The question addressed is which biaxial strain in the (100) plane gives As2Te2S (C2/m) a mean nearest-neighbour distance of 2.6157 Å to within 0.0007 Å. The answer comes from a series of PET-OMat-S+D3(BJ) calculations in UPET. The available settings are -1.2, 0, +1.2 and +2.4 %, and runs at any other setting are not possible.

The first run, at -1.2 %, gives 2.6120 Å. The latest result is too low. The next setting is taken from the side indicated by the fact that stretching a crystal usually moves its atoms apart, so the search proceeds to +1.2 %, where the value is 2.6216 Å.

Drawing a straight line through the two most recent results puts the target near -0.3 %, so the next run uses the closest available setting, 0 %, and obtains 2.6160 Å. Since the result falls inside the tolerance, the search is complete after three runs.